Which of these 12 crystals of space group Pm has a transverse speed of sound of 3.9 km/s, give or take 0.1 km/s? One candidate at a time, MACE-MPA-0 calculations in MACE answer that. Below is the mean atomic mass of each candidate, which is known in advance.

<table>
<tr><th>candidate</th><th>mean atomic mass (u)</th></tr>
<tr><td>ZrHfSiGeO8</td><td>41.5</td></tr>
<tr><td>TiPt7Si8</td><td>102.4</td></tr>
<tr><td>Si2SnN4</td><td>33.0</td></tr>
<tr><td>Zr2TiWSi4</td><td>65.8</td></tr>
<tr><td>MgMn2CdO4</td><td>38.8</td></tr>
<tr><td>Pd2PtIrSi2Ge2</td><td>100.2</td></tr>
<tr><td>Pd3PtSi3Ge</td><td>83.9</td></tr>
<tr><td>Mg3ZnCd2O6</td><td>38.3</td></tr>
<tr><td>Al2GaIn3Sb3As3</td><td>88.2</td></tr>
<tr><td>ScNbNi2</td><td>63.8</td></tr>
<tr><td>Cd8Te3Se2S3</td><td>96.0</td></tr>
<tr><td>Rb2Y2S3O</td><td>57.6</td></tr>
</table>

For crystals of space group Pm, earlier results suggest that a higher mean atomic mass usually comes with a lower transverse speed of sound, so the choice follows that trend.

For Pd3PtSi3Ge, the first candidate, the calculation gives 2.5 km/s. The value falls short, so the choice falls on Si2SnN4, which has a lower mean atomic mass of 33.0 u. It gives 3.9 km/s. This crystal matches 3.9 km/s within tolerance, which ends the search.